The aim was to find the share of Hf replaced by V that brings the Young's modulus of HfB2 (P6/mmm) to 526.0 GPa, within a tolerance of 8.0 GPa, on the basis of PET-OMAD-S calculations carried out in UPET. Runs can be carried out only at 0, 33.3, 66.7 and 100 %, with no intermediate settings.

The first run, at 100 %, gives 550.4 GPa.

With the first run placed at one end of the range of settings and its result too high, all remaining candidates lie on a single side. Among them, 33.3 % comes next, and it gives 490.6 GPa.

From a straight line through the last two points, the target should lie at roughly 73 %. The run at 66.7 %, the nearest setting available, yields 512.3 GPa.

No available setting reproduces 526.0 GPa within the tolerance. The results for the neighbouring settings 66.7 % and 100 % enclose the target, and the one for 66.7 %, 512.3 GPa, comes closest. Interpolating linearly between them places the target at about 79 %.